### Matching a desired maximum zone-centre phonon frequency without LO shift within a set of crystals of space group I4/mmm that contain nickel

Here we search 9 crystals of space group I4/mmm that contain nickel for one with a maximum zone-centre phonon frequency without LO shift of 898 cm⁻¹, accepting a deviation of 6 cm⁻¹. The calculations, made one candidate at a time, use r2SCAN in the unnamed plane-wave code.

Earlier calculations have already given the volume per atom of every candidate. These values are collected in the following table.

| candidate | volume per atom (Å³) |
|---|---|
| Al7Ni | 14.84 |
| Be12Ni | 8.16 |
| LuNi2Ge2 | 15.41 |
| V3Ni2 | 11.92 |
| Ga4Ni | 16.65 |
| MnCo5Ni2 | 11.09 |
| YNi2Ge2 | 15.90 |
| NiAuSn | 17.26 |
| NiPdSn | 16.02 |

Within crystals of space group I4/mmm that contain nickel, earlier results show that the maximum zone-centre phonon frequency without LO shift is mostly lower when the volume per atom is larger. This observation guides the choice that follows.

To begin with, we calculate YNi2Ge2 and find a maximum zone-centre phonon frequency without LO shift of 259 cm⁻¹.

We are below the target, so we look for a smaller volume per atom. The choice falls on Be12Ni, with 8.16 Å³, which gives 896 cm⁻¹.

Its value matches the target of 898 cm⁻¹ within the tolerance, so this crystal is the one we sought.